Our question is this: which share of Se replaced by S brings the lattice parameter c of Na2MgSe2 (P-4m2) to 6.34 Å, to within 0.01 Å? To find out, we run calculations with PBEsol+D3(BJ) in SIESTA 5.4.2. The available settings are 0, 25, 50, 75 and 100 %, and runs can only be done at these values.

The first run, at 50 %, gives 6.38 Å. We are above the target, and one run is not enough to know the direction. So the next run is at 25 %, and it gives 6.46 Å. Moving in this direction made things worse, so next we try 100 %, on the other side, and get 6.26 Å. A straight line through the last two runs reaches the target at about 70 %. The nearest setting available is 75 %, and it gives 6.32 Å. Between 50 % and 75 % there are no other settings to try, and the target of 6.34 Å falls between their results. Neither result is within the tolerance, though. The best we have is 75 %, at 6.32 Å. A straight-line estimate puts the target at about 67 %.